Aim: among 11 crystals that contain magnesium, find one with a formation energy of −0.6437 eV/atom, within 0.1000 eV/atom. Candidates are calculated one by one with PBEsol in VASP 6.6.1. Earlier calculations give the following mean nearest-neighbour distance for the candidates.

| candidate | structure | mean nearest-neighbour distance (Å) |
|---|---|---|
| MgSc2O4 | R3m | 2.0148 |
| Mg2ZrTiO6 | R3 | 1.9869 |
| MgSc3 | Imm2 | 3.1524 |
| MgCd6O7 | C2/m | 2.2787 |
| Mg4OF6 | P4_2/nmc | 2.0073 |
| MgCr2NiO8 | C2/m | 1.7072 |
| Mg4CdO5 | Immm | 2.1020 |
| CaMg2CdI2N2 | Cmm2 | 2.3009 |
| MgCd4HgSe3S3 | Cm | 2.5374 |
| Mg4AsCl5 | P-62m | 2.5177 |
| Mg10InPb | P-62m | 3.1442 |

Among crystals that contain magnesium, those with a larger mean nearest-neighbour distance have mostly had a higher formation energy in earlier results. The choice follows this trend. The first candidate, Mg4AsCl5, gives −1.4608 eV/atom. Since the value is below the target, MgCd4HgSe3S3 follows, with its larger mean nearest-neighbour distance of 2.5374 Å. It gives −0.6313 eV/atom. This crystal meets the target within tolerance, found after two runs. End of search.